This section determines the biaxial strain in the (0001) plane at which the volume per atom of CsLuS2 (P6_3/mmc) reaches 25.731 Å³, within 0.100 Å³, using PBEsol calculations in VASP. Runs can be carried out at -3, -1.5, 0, +1.5 and +3 %, and at no other setting.

Starting at 0 %, the calculation returns 26.638 Å³.

The value obtained so far is too high. Since stretching a crystal usually gives it more volume, the next run uses -1.5 %, which gives 26.055 Å³.

Following a straight line through the two latest results leads to about -2.3 %. The nearest setting, -3 %, produces 25.468 Å³.

No setting in the available range achieves the target of 25.731 Å³ within the tolerance. The results for -3 % and -1.5 %, which are neighbours, lie on either side of it. The nearer of the two is -3 %, at 25.468 Å³, and a straight line through both results crosses the target at approximately -2.3 %.